### Determination of the pressure at which SiSnPbC (P3m1) reaches a specified mean nearest-neighbour distance

The question addressed here is what pressure gives SiSnPbC (P3m1) a mean nearest-neighbour distance of 2.3637 Å, within 0.0010 Å. It is answered by a sequence of rev-vdW-DF2 calculations in Quantum ESPRESSO. Calculations are available only at the following settings: 0, 0.5, 1 and 2 GPa.

Starting at 0 GPa, the value obtained is 2.3861 Å. So far the result is too high. It is known that pressure usually brings the atoms closer together. The search therefore moves to 1 GPa, which yields 2.3753 Å. Linear estimation from the two latest results suggests a setting of about 2.07 GPa. The nearest one available, 2 GPa, returns 2.3638 Å. This value meets the target of 2.3637 Å within the tolerance, which concludes the search.